I ask at which biaxial strain in the (010) plane the maximum atomic spin moment of CrSb2 (Pnn2) reaches 2.681 μB, within 0.010 μB, and answer this with PBE calculations in Quantum ESPRESSO. Only the settings -3, -1.5, 0, +1.5 and +3 % could be computed, so the answer has to be chosen from among them.

I begin at 0 %, where I find 2.615 μB.
This is too low, and a single run does not show which direction to take, so I run a second calculation at -3 %. It gives 2.489 μB.
A linear estimate from the last two points gives about +1.6 %. I therefore run at +1.5 %, the nearest available setting, and get 2.680 μB.
This is close enough to 2.681 μB to meet the tolerance, and I stopped there.